## Choosing the biaxial strain in the (001) plane at which SrTiO3 (I4/mcm) attains a required density

For SrTiO3 (I4/mcm), which biaxial strain in the (001) plane gives a density of 5.340 g/cm³, within 0.010 g/cm³? We answer this with calculations in Quantum ESPRESSO, using PBEsol. Only the settings -3, -2, -1 and 0 % are available for calculation.

Starting at -3 %, we obtain 5.376 g/cm³.

The value so far is too high. Since stretching a crystal usually lowers its density, the next setting to try is -2 %, which gives 5.311 g/cm³.

The target of 5.340 g/cm³ lies between the results for -3 % and -2 %, which are neighbouring settings, yet neither result falls within the tolerance. The closer of the two is -2 %, with 5.311 g/cm³. A straight line between the two results reaches the target at about -2.4 %.